### The maximum zone-centre phonon frequency without LO shift of Zn3CdSeS3 (R3m) as a function of biaxial strain in the (0001) plane

For Zn3CdSeS3 (R3m), the maximum zone-centre phonon frequency without LO shift depends on the biaxial strain in the (0001) plane. We look for the setting that gives 291.15 cm⁻¹, within 1.00 cm⁻¹, using PBEsol in VASP. Not every setting can be computed. The runs are limited to 0, +1, +2 and +3 %.

A first calculation at 0 % gives 307.23 cm⁻¹. The first setting tried was the outermost one available. The value it produced was too high. Only one direction is left open. The next run uses +2 % and returns 291.53 cm⁻¹. This is within the tolerance of the target, so the search ends after two runs.